We seek the thickness of a film with (001) faces that brings the mean nearest-neighbour distance of SnP (rock salt) to 2.67 Å. The tolerance is 0.01 Å. Calculations use SevenNet-0 in SevenNet 0.13.0. Calculations are available only at 5.6, 11.2, 16.8 and 22.4 Å.

The search begins at 22.4 Å, with a result of 2.73 Å. The search began at an end of the available settings. That result exceeds the target. The next candidate is 11.2 Å, on the only side left. It yields 2.67 Å. The target is reached within the tolerance. In total, two runs were made.